The search is for one of 11 crystals that contain silicon with a minimum optical phonon frequency of 57.8 cm⁻¹, give or take 6.0 cm⁻¹. Each candidate is calculated in turn with RPBE in VASP. From previous calculations, the candidates have these values of mean nearest-neighbour distance:

| candidate | structure | mean nearest-neighbour distance (Å) |
|---|---|---|
| HfSi | Cmmm | 2.7322 |
| TiSi | Cmmm | 2.6562 |
| SiGe3 | P-3m1 | 2.4748 |
| SiGeSn2 | P3m1 | 2.6759 |
| MgSiSbN | P3m1 | 2.0676 |
| SiC3 | P-4m2 | 1.7055 |
| MgSiN2 | P3m1 | 1.8025 |
| Pt2Si | I4/mmm | 2.5023 |
| GaAuSi | half-Heusler | 2.6642 |
| SiGe7 | Pmm2 | 2.4891 |
| GaAgSi | half-Heusler | 2.6749 |

Previous results give us a rule of thumb for crystals that contain silicon. When their mean nearest-neighbour distance is larger, their minimum optical phonon frequency is mostly lower, and this guides the choice.

The search begins with MgSiSbN, giving 116.7 cm⁻¹. That is too high, so the next pick has a larger mean nearest-neighbour distance: SiGe3, at 2.4748 Å. It gives 54.5 cm⁻¹. This crystal fits the target of 57.8 cm⁻¹, and the search ends here.